Among 15 gallium-doped crystals, we seek one with a substitution energy of 5.774 eV to within 0.050 eV, calculating the substitution energy with PBEsol in VASP 6.6.1 for one candidate at a time. Earlier calculations provide the change in volume per atom for every candidate, as summarised in the following table.

```json
[
  {"candidate": "AlP", "crystal structure": "wurtzite", "defect": "Ga-doped, cell of 36 atoms", "change in volume (%)": -0.09},
  {"candidate": "InAuSb2", "crystal structure": "P3m1", "defect": "Ga-doped, cell of 36 atoms", "change in volume (%)": 0.29},
  {"candidate": "AlCo", "crystal structure": "R-3m", "defect": "Ga-doped, cell of 32 atoms", "change in volume (%)": 1.24},
  {"candidate": "ZnGeO3", "crystal structure": "R3c", "defect": "Ga-doped, cell of 40 atoms", "change in volume (%)": 1.89},
  {"candidate": "Si3SnO8", "crystal structure": "C2", "defect": "Ga-doped, cell of 24 atoms", "change in volume (%)": 2.41},
  {"candidate": "CdSnAs2", "crystal structure": "R-3m", "defect": "Ga-doped, cell of 28 atoms", "change in volume (%)": -1.40},
  {"candidate": "Ti4Sb3", "crystal structure": "I-43d", "defect": "Ga-doped, cell of 28 atoms", "change in volume (%)": -1.33},
  {"candidate": "Mg2HfSiAs4", "crystal structure": "I-4", "defect": "Ga-doped, cell of 32 atoms", "change in volume (%)": 0.62},
  {"candidate": "Pd2Si", "crystal structure": "antifluorite", "defect": "Ga-doped, cell of 24 atoms", "change in volume (%)": 0.66},
  {"candidate": "In2O3", "crystal structure": "Ia-3", "defect": "Ga-doped, cell of 40 atoms", "change in volume (%)": -1.60},
  {"candidate": "Zr3Ge3N8", "crystal structure": "C2", "defect": "Ga-doped, cell of 28 atoms", "change in volume (%)": 0.84},
  {"candidate": "Si5Ge", "crystal structure": "C2/m", "defect": "Ga-doped, cell of 36 atoms", "change in volume (%)": -0.06},
  {"candidate": "Cd3TeSeS", "crystal structure": "P3m1", "defect": "Ga-doped, cell of 36 atoms", "change in volume (%)": -0.27},
  {"candidate": "ScZr2InN4", "crystal structure": "R3m", "defect": "Ga-doped, cell of 32 atoms", "change in volume (%)": -1.41},
  {"candidate": "In2AsP", "crystal structure": "R3m", "defect": "Ga-doped, cell of 28 atoms", "change in volume (%)": -1.69}
]
```

Earlier results for gallium-doped crystals indicate that those with a larger change in volume per atom mostly also have a higher substitution energy, and this trend guides the choice of candidates. The search starts with Ga-doped Ti4Sb3, yielding 0.232 eV. The result is below the target, so Ga-doped Si3SnO8, with a larger change in volume per atom of 2.41 %, is calculated next and gives 5.787 eV. The result agrees with 5.774 eV within the tolerance, so this crystal is the one sought.